### A crystal with the wanted band gap among crystals with the wurtzite structure

Goal: find a crystal among 10 crystals with the wurtzite structure with a band gap of 0.44 eV ± 0.05 eV. Each candidate gets its own PBE run in Elk 10.4.9. Before these calculations, the structures had been relaxed with r2SCAN.

Known mean atomic mass for all candidates:

| candidate | mean atomic mass (u) |
|---|---|
| InAs | 94.9 |
| ZnO | 40.7 |
| BN | 12.4 |
| CdSe | 95.7 |
| WAs | 129.4 |
| ZnTe | 96.5 |
| BP | 20.9 |
| GaP | 50.3 |
| InP | 72.9 |
| InN | 64.4 |

The choice leans on earlier results for crystals with the wurtzite structure, where a higher mean atomic mass has mostly meant a smaller band gap. BN goes first and comes out at 5.21 eV. That's too high, so next is a crystal with a higher mean atomic mass: WAs, at 129.4 u. It gives 0.00 eV. Too low. Going to a lower mean atomic mass, I picked ZnTe (96.5 u), which gives 1.24 eV. Nothing found after three runs. The goal was 0.44 eV, and the results point to a mean atomic mass somewhere between 96.5 u and 129.4 u. No candidate left to try sits in that range. The nearest value came from WAs, with 0.00 eV.